Which of 11 crystals that contain hafnium has a formation energy of -1.955 eV/atom, within 0.100 eV/atom? The formation energy is calculated with PBEsol in the unnamed plane-wave code, one candidate at a time. We start from known values. The mean nearest-neighbour distance of each candidate has been calculated before, and the table shows the results.

| candidate | structure | mean nearest-neighbour distance (Å) |
|---|---|---|
| Cs4ZrHfI7Br5 | P1 | 2.99 |
| ZrHf2TiO8 | Pmm2 | 2.02 |
| SrHf2PbO6 | I-42m | 2.18 |
| Zr2HfN3 | I4/mmm | 2.25 |
| ZrHf2VN4 | P3m1 | 2.19 |
| Hf2TiRuO8 | C222 | 1.98 |
| HfTaSi2 | Pmmm | 2.64 |
| Hf2InPt2Sb | I-42d | 2.72 |
| Zr2HfTiO8 | I-42m | 1.98 |
| HfTiN2 | C2 | 2.15 |
| ZrHfSiC | P4/mmm | 2.50 |

Earlier calculations on crystals that contain hafnium show that the formation energy mostly increases with the mean nearest-neighbour distance. This rule, which we apply only to crystals that contain hafnium, guides the choice.

We start with HfTaSi2. The calculation gives -0.405 eV/atom. We are above the target, so we move to HfTiN2, with a smaller mean nearest-neighbour distance of 2.15 Å. Its result is -1.872 eV/atom. That matches the target of -1.955 eV/atom, and the search is complete.